### Dependence of the lattice parameter a of Zr3TiO8 (P-43m) on share of O replaced by N

Calculations with PBEsol in the unnamed plane-wave code are used to find the share of O replaced by N at which Zr3TiO8 (P-43m) attains a lattice parameter a of 5.0680 Å, to within 0.0020 Å. Calculations are available only at the settings 0, 3.12, 6.25 and 12.5 %.

Starting at 12.5 %, the calculation returns 5.0720 Å. The value from the first run, made at the end of the available range, is too high. The search accordingly moves to the settings that remain on one side, beginning with 3.12 %, which gives 5.0587 Å. With the target bracketed by 3.12 % and 12.5 %, the search continues at 6.25 %, where the result is 5.0643 Å. The search ends without a setting that satisfies the tolerance. The results for 6.25 % and 12.5 %, adjacent among the available settings, bracket the target of 5.0680 Å without falling within the tolerance of it. The closest result is 5.0643 Å, obtained with 6.25 %. A straight line between the two results meets the target near 9.3 %.

The table below collects the runs described above in chronological order.

| share replaced (%) | a (Å) |
|---|---|
| 12.5 | 5.0720 |
| 3.12 | 5.0587 |
| 6.25 | 5.0643 |